The aim was to find the pressure at which the lattice parameter c of TaNbC2 (P-6m2) reached 4.38 Å, within 0.01 Å. This was determined by calculations with PBE in CP2K 2026.2. At no setting other than 0, 5, 10 and 20 GPa was a run possible.

The first run, at 0 GPa, gave 4.42 Å. 5 GPa was tried next and gave 4.40 Å. It had been chosen because the value was too high and because pressure usually shortens the lattice parameters. From the last two runs, a linear estimate placed the target at roughly 10.0 GPa. The nearest setting available was 10 GPa, which gave 4.38 Å. This lay within the tolerance, and no further settings were tried.